This section searches 9 crystals with the rock-salt structure for one with a maximum zone-centre phonon frequency without LO shift of 407.09 cm⁻¹ to within 10.00 cm⁻¹, calculating the maximum zone-centre phonon frequency without LO shift of each candidate in turn with PBEsol+D3 in GPAW 26.7.0. Each candidate is listed with its mean atomic mass, which is already known.

```json
[
  {"candidate": "MgO", "mean atomic mass (u)": 20},
  {"candidate": "InAs", "mean atomic mass (u)": 95},
  {"candidate": "SiC", "mean atomic mass (u)": 20},
  {"candidate": "AlP", "mean atomic mass (u)": 29},
  {"candidate": "AlAs", "mean atomic mass (u)": 51},
  {"candidate": "InP", "mean atomic mass (u)": 73},
  {"candidate": "GaAs", "mean atomic mass (u)": 72},
  {"candidate": "InTe", "mean atomic mass (u)": 121},
  {"candidate": "GaP", "mean atomic mass (u)": 50}
]
```

In earlier results for crystals with the rock-salt structure, mean atomic mass and maximum zone-centre phonon frequency without LO shift mostly move in opposite directions, with a higher mean atomic mass corresponding to a lower maximum zone-centre phonon frequency without LO shift. Candidates are chosen accordingly.

The search begins with GaAs, for which the calculated maximum zone-centre phonon frequency without LO shift is 140.33 cm⁻¹. This is too low, so a crystal with a lower mean atomic mass is next: MgO, with a mean atomic mass of 20 u. It gives 410.44 cm⁻¹. This meets the target within the tolerance, and the search among the crystals ends here.